## Search among crystals that contain scandium for a target effective electron mass

This search determines which of 9 crystals that contain scandium reaches an effective electron mass of 0.857 mₑ within 0.040 mₑ. The effective electron mass is obtained with r2SCAN in VASP 6.6.1, for one candidate per run. Earlier calculations give the following values of minimum direct gap for the candidates.

| candidate | structure | minimum direct gap (eV) |
|---|---|---|
| Sc3Al2BN6 | Amm2 | 1.5 |
| BaSc2ZrO6 | P4/mmm | 1.7 |
| YSc3Al2O9 | P3m1 | 3.5 |
| YSc2InN4 | P2/m | 1.2 |
| Sc3AlIn3N7 | Cm | 1.8 |
| Sc3GaO6 | R3 | 5.0 |
| ScGe3H3O6 | R3m | 2.6 |
| SrSc2HfO6 | P4/mmm | 2.0 |
| ScAlIn2N4 | I-4m2 | 1.7 |

In earlier results for crystals that contain scandium, crystals with a larger minimum direct gap mostly also had a larger effective electron mass, and this is used to direct the search.

Starting with YSc2InN4, the calculation yields an effective electron mass of 0.331 mₑ. Since the value falls short of the target, the search moves to a larger minimum direct gap. ScGe3H3O6, at 2.6 eV, gives 0.866 mₑ. This crystal meets the criterion, which concludes the search.